**Strain along [001] under uniaxial stress and the minimum optical phonon frequency of TiAl3 (I4/mmm)**

At which strain along [001] under uniaxial stress does the minimum optical phonon frequency of TiAl3 (I4/mmm) reach 199.19 cm⁻¹, within 0.60 cm⁻¹? Calculations with LDA in CP2K answer this. The calculations can be done at -0.8, 0, +0.8 and +1.6 % only.

A first run at 0 % gives 202.84 cm⁻¹. This value is too high. With only one run, the direction is open. A second run at −0.8 % gives 206.46 cm⁻¹. A straight line through the last two runs reaches the target at about +0.81 %. The nearest available setting is +0.8 %. It gives 199.06 cm⁻¹. This matches the target within the tolerance, so the search ends after three runs.